## Search over biaxial strain in the (100) plane for a chosen minimum direct gap of BPO4 (I-4)

For BPO4 (I-4), the biaxial strain in the (100) plane is varied until the minimum direct gap reaches 9.2 eV within 0.1 eV. Each run is an HSE06@PBE calculation in GPAW. The geometries come from an earlier relaxation with PBEsol. The data set covers -1.5, 0, +1.5 and +3 % and no intermediate settings.

At -1.5 %, the starting run gives 9.8 eV. A first run at the edge of the range gave a value that was too high. Because settings remain on one side only, +1.5 % is tried next. It gives 9.4 eV. The last two runs, joined by a straight line, point to about +3.0 %. The nearest setting available is +3 %, and it gives 9.2 eV. This is within the tolerance, so the search ends here.